Which strain along [001] under uniaxial stress brings the density of TaCo3 (Cu3Au type) to 12.85 g/cm³, give or take 0.01 g/cm³? Runs with PBEsol in the unnamed code settle it. The available runs cover -1, 0, +1 and +2 % and nothing in between.

At +2 %, the first calculation yields 12.75 g/cm³.

So far the result is too low, and stretching a crystal usually lowers its density. That points the search toward +1 %, where the value becomes 12.80 g/cm³.

A linear estimate based on the last two runs lands at about 0.0 %, so the next run uses 0 %, the nearest available setting. It gives 12.85 g/cm³.

The value meets the target of 12.85 g/cm³ within the tolerance. The search is complete after three runs.